Among 11 crystals of space group C2/m, we looked for one with a Debye temperature of 650.54 K, allowing 20.00 K, and evaluated the candidates one by one with PET-MAD-S 1.6 in UPET 0.3.1.

For each candidate the mean nearest-neighbour distance is already known from earlier calculations:

| candidate | mean nearest-neighbour distance (Å) |
|---|---|
| Ta3Al2C5 | 2.150 |
| ScAl4InN6 | 2.030 |
| TiAl6W | 2.679 |
| InCuTe2 | 2.850 |
| Ta5VC6 | 2.181 |
| ZrTi4N5 | 2.105 |
| Zr4Ta3N7 | 2.223 |
| ZnPtSe2 | 2.409 |
| Cs2PdPt2S4 | 2.654 |
| WCS | 2.045 |
| Ti2WMoC4 | 2.160 |

Since crystals of space group C2/m with a larger mean nearest-neighbour distance have mostly shown a lower Debye temperature in earlier results, the candidates are chosen with this in mind.

Starting with ScAl4InN6, we obtain 880.99 K. Too high, so a larger mean nearest-neighbour distance was needed next. Zr4Ta3N7, with a mean nearest-neighbour distance of 2.223 Å, yields 479.65 K. A straight line through the last two results puts the target at a mean nearest-neighbour distance of about 2.141 Å. Of the remaining candidates, Ta3Al2C5 (2.150 Å) comes nearest, and it gives 653.37 K. The target, 650.54 K, is thus matched within the tolerance, and the search ends with this crystal after three runs.